Finding the biaxial strain in the (001) plane at which NaInO (P4/mmm) reaches a wanted volume per atom

Problem: at which biaxial strain in the (001) plane does the volume per atom of NaInO (P4/mmm) reach 15.80 Å³, within 0.07 Å³? I answer this with LDA calculations in SIESTA 5.4.2. Only the following settings can be computed: -2.4, -1.2, 0, +1.2 and +2.4 %.

At +2.4 % I obtain 16.53 Å³. With the value too high, I use the fact that stretching a crystal usually gives it more volume and pick 0 % next. This gives 15.82 Å³. I am now within the tolerance of the target and stop after two runs.